Which of 9 crystals that contain aluminium has a volume per atom of 10.7 Å³, within 0.4 Å³? The volume per atom is calculated for one candidate at a time with PBEsol in VASP.

The mean atomic mass of each candidate is already known and is listed below.

```
candidate          mean atomic mass (u)
AlWN2 (P-6m2)                     59.71
AlIn3Ag4Se8 (C2)                  89.67
AlFe2BiO6 (C2/m)                  44.36
Sc2Al2InN5 (C2/m)                 32.87
Nb6AlBi (Pm-3)                    99.17
TaCr2AlSe6 (R3)                   78.58
AlAgTe2O8 (P2/c)                  43.17
NbAl2CoNi2 (Amm2)                 53.86
Al7P3N4 (R3m)                     24.13
```

The selection is guided by a trend seen in earlier results for crystals that contain aluminium: those with a higher mean atomic mass tend to have a larger volume per atom. The first result, for AlFe2BiO6, is 12.1 Å³. Being too high, the last result points to a lower mean atomic mass. Sc2Al2InN5, with 32.87 u, is calculated next and gives 10.4 Å³. This candidate satisfies the target within the tolerance, which completes the search after two runs.